## Matching a prescribed density within a set of crystals of three elements

To find which of 14 crystals of three elements reaches a density of 10.15 g/cm³ within 0.20 g/cm³, the candidates are calculated one by one with PBEsol in VASP.

Already known for all candidates, the mean atomic mass is collected in the table below.

```
candidate  structure  mean atomic mass (u)
TaGaC2        P6_3mc                    69
AlGa3O6          R-3                    33
Cd2Hg5S7         R3m                   104
LuYO3           C2/m                    62
CdAuPd6       P4/mmm                   118
FeCO3           R-3c                    23
ZnFeTe2          R3m                    94
MgSiO3            Cm                    20
HfNb3N4         R-3m                    64
Si2GeC        Pmn2_1                    35
V3RuO8          C2/m                    32
AlGa4N5          I-4                    38
Cu2PdSn       P2_1/m                    88
TiCuAg          P3m1                    73
```

The choice of the next candidate draws on earlier results for crystals of three elements: there, a higher mean atomic mass mostly accompanies a higher density.

With TaGaC2 as the first candidate, the result is 8.67 g/cm³. To bring the value up, the next candidate is Cu2PdSn, whose mean atomic mass is higher at 88 u. The result is 10.09 g/cm³. Here the tolerance is met, and this crystal is the one that was looked for.